# Matching a wanted density within crystals of space group P-6m2 that contain sulfur

We search 8 crystals of space group P-6m2 that contain sulfur for a density of 5.552 g/cm³, allowing 0.050 g/cm³. The density of each candidate is computed separately with PBE+D3(BJ) in VASP.

The following table gives the known mean atomic mass for all candidates.

```
candidate  mean atomic mass (u)
HfW2MoS8                     75
TaSnS4                       71
Ti3ReS8                      49
VWMo2S8                      57
ZrWS4                        67
NbSnS4                       57
TiTaS4                       60
VSnS4                        50
```

For crystals of space group P-6m2 that contain sulfur, earlier results link a higher mean atomic mass to a higher density in most cases. Candidates are picked with this in mind.

We begin with TaSnS4, which gives 5.835 g/cm³.

The result exceeds the target. We move to a lower mean atomic mass and take ZrWS4 (67 u), which yields 5.772 g/cm³.

A linear estimate from the last two results gives a mean atomic mass of about 53 u. The closest remaining candidate is VSnS4, at 50 u, which yields 4.362 g/cm³.

Too low. The next choice is VWMo2S8, whose mean atomic mass of 57 u is higher, and its result is 5.529 g/cm³.

That meets the target of 5.552 g/cm³ within the tolerance. The search ends here, after four runs.